Which of these 16 crystals of space group C2/m has an effective hole mass of 2.65 mₑ, within 0.10 mₑ? We'll check them one by one, using LDA in SIESTA 5.4.2. We didn't relax the structures in this step. They'd been relaxed with PBEsol before. Each candidate has a known band gap from earlier calculations. They are listed below.

```json
[
  {"candidate": "Si3GeO8", "band gap (eV)": 3.68},
  {"candidate": "Y2Al4GaInN8", "band gap (eV)": 0.72},
  {"candidate": "Rb2CaHfSe4", "band gap (eV)": 0.84},
  {"candidate": "Li2ScBiS4", "band gap (eV)": 1.45},
  {"candidate": "Al2Ga2SiO8", "band gap (eV)": 3.32},
  {"candidate": "Rb2GeSe3", "band gap (eV)": 1.33},
  {"candidate": "LiNbO3", "band gap (eV)": 3.56},
  {"candidate": "YSc3In2N6", "band gap (eV)": 0.62},
  {"candidate": "BaMg2SbAs", "band gap (eV)": 0.98},
  {"candidate": "Y2InN3", "band gap (eV)": 1.46},
  {"candidate": "Sc4AlGaN6", "band gap (eV)": 0.57},
  {"candidate": "Al4SiO8", "band gap (eV)": 4.45},
  {"candidate": "Zr3Ti2O10", "band gap (eV)": 2.30},
  {"candidate": "LiCrS2", "band gap (eV)": 0.59},
  {"candidate": "Al2Ga2GeO8", "band gap (eV)": 2.86},
  {"candidate": "MgSiO3", "band gap (eV)": 4.44}
]
```

For crystals of space group C2/m, a larger band gap mostly goes with a larger effective hole mass. That is what earlier results show. So it guides our choice.

First candidate: Al4SiO8. Result: 7.04 mₑ. That's above the target. We go for a smaller band gap: Rb2CaHfSe4, with 0.84 eV. Result: 0.40 mₑ. A linear estimate from the last two results says: band gap near 2.06 eV. The nearest candidate left is Zr3Ti2O10, with 2.30 eV. Result: 0.96 mₑ. The value is too low, so we move to a larger band gap. We take Si3GeO8 (3.68 eV) and get 1.26 mₑ. That's below the target. We go for a larger band gap: MgSiO3, with 4.44 eV. Result: 2.60 mₑ. That matches 2.65 mₑ. This is the one. It took five runs.